# Search over pressure for a target band gap of MgZnSe2 (R3m)

Which pressure gives MgZnSe2 (R3m) a band gap of 1.690 eV, within 0.020 eV? Runs with PBEsol+D3(BJ) in GPAW 26.7.0 settle it. You can run the calculation at 0, 1.5, 3, 4.5 and 6 GPa, but at no other setting.

Starting point: 3 GPa, giving 1.855 eV. The result is above the target, and the direction to move is not yet known. A run at 1.5 GPa gives 1.774 eV. A straight line through the last two results points to roughly −0.1 GPa. We take 0 GPa, the nearest setting available, and get 1.687 eV. That meets the target 1.690 eV within the tolerance. Search complete after three runs.

Table of the runs described above, in the order made:

\begin{tabular}{lr}
\hline
pressure (GPa) & band gap (eV) \\
\hline
3 & 1.855 \\
1.5 & 1.774 \\
0 & 1.687 \\
\hline
\end{tabular}